Biaxial strain in its plane needed for a given band gap in PtGe2Se3S3 (single layer)

At what biaxial strain in its plane does the band gap of PtGe2Se3S3 (single layer) come to 0.616 eV, within a tolerance of 0.007 eV? Calculations with PBE in GPAW 26.7.0 are used to find out. Calculations for this entry are available only at 0, +0.5, +1 and +2 %.

The first run, at 0 %, gives 0.569 eV. The opening run sat at the end of the available range and fell short of the target. Only one direction is left to try, so +1 % follows, with a result of 0.638 eV. A straight line through the last two runs reaches the target at about +0.68 %. The nearest available setting is +0.5 %, which gives 0.604 eV. No available setting reaches the target of 0.616 eV within the tolerance. It falls between the results of the neighbours +0.5 % and +1 %, of which +0.5 %, with 0.604 eV, is the closer. Joining the two results with a straight line puts the target at approximately +0.68 %.